For Ni2RuSi6 (P-3m1), which biaxial strain in the (0001) plane brings the density to 5.06 g/cm³, within 0.01 g/cm³? We calculate it with PET-OMat-S, using UPET. The settings we can actually compute are 0, +0.8, +1.6 and +2.4 %, and no others.

At 0 % the result is 5.11 g/cm³.
The value so far is too high. Since stretching a crystal usually lowers its density, the next setting to try is +1.6 %, and it gives 5.02 g/cm³.
From the last two runs, a straight line gives about +0.89 %. Closest available is +0.8 %, which gives 5.07 g/cm³.
This is close enough to 5.06 g/cm³, within the tolerance. The search ends after three runs.